An ionisation energy of 5.8 eV, within 0.1 eV, is sought among 13 films with (100) faces. For this purpose, the candidates are calculated individually with VASP at the r2SCAN level. Structural relaxation was carried out with PBEsol before the calculations reported here.

The candidates are listed below together with their band gap, taken from earlier calculations.

```json
[
  {"candidate": "NaBiS2(100)", "crystal structure": "Fdd2", "film": "9.9 Å", "band gap (eV)": 1.064},
  {"candidate": "GaIn4Sb5(100)", "crystal structure": "Imm2", "film": "9.1 Å", "band gap (eV)": 0.904},
  {"candidate": "Zr2SO3(100)", "crystal structure": "–", "film": "10 Å, S at the surface", "band gap (eV)": 1.687},
  {"candidate": "IrSbTe(100)", "crystal structure": "Pca2_1", "film": "9.6 Å", "band gap (eV)": 0.217},
  {"candidate": "Si5C(100)", "crystal structure": "I-4m2", "film": "7.1 Å, H-capped", "band gap (eV)": 0.280},
  {"candidate": "AlIn4As5(100)", "crystal structure": "I-4m2", "film": "6.4 Å", "band gap (eV)": 0.520},
  {"candidate": "CdCu2GeSe4(100)", "crystal structure": "I-42m", "film": "14.3 Å", "band gap (eV)": 0.867},
  {"candidate": "HfSnS4(100)", "crystal structure": "P2_1", "film": "18.6 Å", "band gap (eV)": 0.831},
  {"candidate": "ZrTiO4(100)", "crystal structure": "I-4m2", "film": "7.8 Å", "band gap (eV)": 3.427},
  {"candidate": "NbAlO4(100)", "crystal structure": "C2/m", "film": "17.4 Å", "band gap (eV)": 3.625},
  {"candidate": "Cs5Sr2Sb3(100)", "crystal structure": "I4/mmm", "film": "11.7 Å", "band gap (eV)": 0.380},
  {"candidate": "Al2GaAs3(100)", "crystal structure": "I-4m2", "film": "4.0 Å", "band gap (eV)": 2.079},
  {"candidate": "ZnCd4Se2S3(100)", "crystal structure": "Imm2", "film": "6.2 Å", "band gap (eV)": 2.191}
]
```

Candidates were chosen with reference to earlier results for films with (100) faces, which show that a larger band gap mostly goes with a higher ionisation energy. A first calculation is performed for Cs5Sr2Sb3(100) and yields an ionisation energy of 2.0 eV. As the value falls short of the target, a candidate with a larger band gap is chosen, namely ZrTiO4(100) (3.427 eV), which yields 7.1 eV. Since the value is too high, the search moves to a smaller band gap. For ZnCd4Se2S3(100), with 2.191 eV, 6.1 eV is obtained. Based on a straight line through the last two values, the target lies at a band gap of approximately 1.820 eV. The closest candidate not yet calculated is Zr2SO3(100), at 1.687 eV, and its result is 6.9 eV. The result for Zr2SO3(100) moved away from the target, contrary to the rule of thumb, so the band gap alone does not determine the outcome. The search is continued. As the value exceeds the target, a candidate with a smaller band gap is chosen, namely CdCu2GeSe4(100) (0.867 eV), which yields 5.8 eV. This is within the tolerance of the target, 5.8 eV, and this crystal is therefore identified as the one sought. The search ended after five runs.